Calculations with MACE-MPA-0 in MACE are used to find at which biaxial strain in the (001) plane the volume per atom of MgInNi2 (Heusler) comes to 14.91 Å³, within 0.01 Å³. Runs could be performed at -1.5, -0.75, 0, +0.75 and +1.5 % and at no other settings.

At 0 %, the first run yields 14.84 Å³. Here the value was too low, and stretching a crystal usually gives it more volume. The next setting chosen on that basis was +1.5 %, giving 14.98 Å³. The last two runs, joined by a straight line, point to about +0.75 %. The closest available setting, +0.75 %, gives 14.91 Å³. That result is within the tolerance, and no further runs were needed.